This section records a search among 11 crystals of space group I-4 that contain oxygen for one with a band gap of 9.808 eV, with a tolerance of 0.200 eV. Candidates are calculated one after another with PBE0@PBE using GPAW 26.7.0. Each structure had first been relaxed with PBEsol. The search is guided by the mean atomic mass, known for all candidates and given below.

```
candidate   mean atomic mass (u)
BeSO4                         18
WMoPb2O8                      69
AlBiO4                        50
ZrHfSiGeO8                    42
LiSiBO4                       16
BAsO4                         25
BNO4                          15
AlAsO4                        28
SiGeSn2O8                     39
Hf2SiGeO8                     49
ZrHfGe2O8                     45
```

In earlier results for crystals of space group I-4 that contain oxygen, a smaller band gap was mostly found where the mean atomic mass was higher. This relation, limited to crystals of space group I-4 that contain oxygen, is used to select candidates.

First, ZrHfGe2O8 is calculated, giving a band gap of 6.854 eV. Since the result falls short of the target, BeSO4 is chosen next for its lower mean atomic mass of 18 u. Its value is 9.847 eV. The search therefore ends here, after two runs, with this crystal as the answer.